For BiSbSe3 (single layer), the biaxial strain in its plane is varied until the ionisation energy reaches 5.637 eV within 0.009 eV. Each run is a PBEsol calculation in GPAW. No values are stored for settings other than 0, +1.2, +2.4 and +4.8 %.

The first run, at 0 %, gives 5.572 eV. With the first run at an extreme setting and a result below the target, there is no room to go further out. The search continues with +1.2 % and obtains 5.610 eV. By a linear estimate from the last two runs, the target lies at about +2.1 %. Running at +2.4 %, the nearest available setting, gives 5.653 eV. Between +1.2 % and +2.4 %, two neighbouring settings, the results bracket 5.637 eV, but neither is within the tolerance. +2.4 % is the nearer of the pair and gives 5.653 eV. Drawing a straight line between the two results suggests that the target would be reached at about +2.0 %.